## Finding the pressure at which Pt3Sn (Cu3Au type) reaches a target elastic constant C44

We now ask at which pressure the elastic constant C44 of Pt3Sn (Cu3Au type) reaches 103 GPa, to within 1 GPa, and we answer this with calculations using PBEsol in VASP. The calculations, however, can be carried out only at 0, 3, 6, 9 and 12 GPa, so any answer has to come from among these settings.

Starting at 0 GPa, we obtain 79 GPa. A value that is too low at an end of the range tells us which way to go, since settings exist on one side only. The next step is 3 GPa, and this run gives 85 GPa.

If we draw a straight line through the last two results, it meets the target at roughly 12.0 GPa. We therefore run at 12 GPa, the closest setting available, and obtain 102 GPa. Since this is within the tolerance of the target, the search ends at this point.

It is helpful to see the whole sequence at once, so the table below gives each run described above in the order in which it was carried out.

```
pressure (GPa)  C44 (GPa)
0                      79
3                      85
12                    102
```